## Finding a crystal among crystals that contain titanium that has the wanted mean nearest-neighbour distance

Which of these 13 crystals that contain titanium has a mean nearest-neighbour distance of 2.53 Å, within 0.03 Å? The mean nearest-neighbour distance is calculated with PET-OMat-S in UPET 0.3.1, one candidate at a time.

Here is the mean atomic mass of every candidate, known beforehand:

```
candidate            mean atomic mass (u)
HfTiSi2 (P4/mmm)                     70.6
TiV3O8 (Cm)                          27.4
TiWSi2Ge2 (Amm2)                     72.2
ZrTi2TaSi8 (C222)                    49.4
Ti3Mo3SiGe2 (P-62m)                  67.2
TiTa3C4 (Pm-3m)                      79.8
Zr2TiN3 (P-3m1)                      45.4
ZrHfTi2Si4 (P-1)                     59.7
TiMoN (R3m)                          52.6
Ti3VO8 (Cm)                          26.9
Ti2AlCo (P4/mmm)                     45.4
Ti5Te4 (I4/m)                        83.3
BaTi2PbO6 (Pmm2)                     53.6
```

For crystals that contain titanium, earlier results point to a rule: a higher mean atomic mass usually means a larger mean nearest-neighbour distance. That guides the choice of candidates.

1. The search begins with Zr2TiN3, at 2.23 Å.
2. Since that is too low, we pick ZrHfTi2Si4, whose mean atomic mass is higher at 59.7 u. Its result is 2.54 Å.

That matches the target of 2.53 Å, so the search ends here.